Among 10 antimony-doped crystals that contain carbon, we look for one whose change in volume per atom equals 1.863 % within 0.100 %. GPAW calculates the change in volume per atom at the PBE level for one candidate at a time.

Earlier calculations supply the distance to the site's neighbours for every candidate. The table collects these values.

| candidate | crystal structure | defect | mean distance to neighbours (Å) |
|---|---|---|---|
| Si2GeSnC2 | I-4m2 | Sb-doped, cell of 30 atoms | 2.17 |
| Si4GeC3 | P-43m | Sb-doped, cell of 32 atoms | 2.50 |
| Si2Ge3C | P3m1 | Sb-doped, cell of 24 atoms | 2.57 |
| GeSiC2 | P-4m2 | Sb-doped, cell of 32 atoms | 2.10 |
| SiSnC2 | P3m1 | Sb-doped, cell of 32 atoms | 2.10 |
| SiC | P6_3mc | Sb-doped, cell of 48 atoms | 2.07 |
| Si4Ge3C | Amm2 | Sb-doped, cell of 32 atoms | 2.69 |
| Si6Ge5C | Pmm2 | Sb-doped, cell of 24 atoms | 2.60 |
| Si4SnC5 | I-4m2 | Sb-doped, cell of 50 atoms | 2.10 |
| SnGeSiC | R3m | Sb-doped, cell of 32 atoms | 2.55 |

For antimony-doped crystals that contain carbon, earlier results link a larger distance to the site's neighbours to a larger change in volume per atom in most cases, and the search follows this trend.

Starting with Sb-doped Si2Ge3C, we obtain 3.260 %. To bring the value down, we pick a crystal with a smaller distance to the site's neighbours, Sb-doped Si4GeC3 at 2.50 Å. It gives 5.703 %. Sb-doped Si4GeC3 breaks the rule of thumb and moves the value away from the target. Other factors besides distance to the site's neighbours clearly matter, so the search proceeds. To bring the value down, we pick a crystal with a smaller distance to the site's neighbours, Sb-doped SiC at 2.07 Å. It gives 1.815 %. This crystal meets the target of 1.863 %, so the search ends after three runs.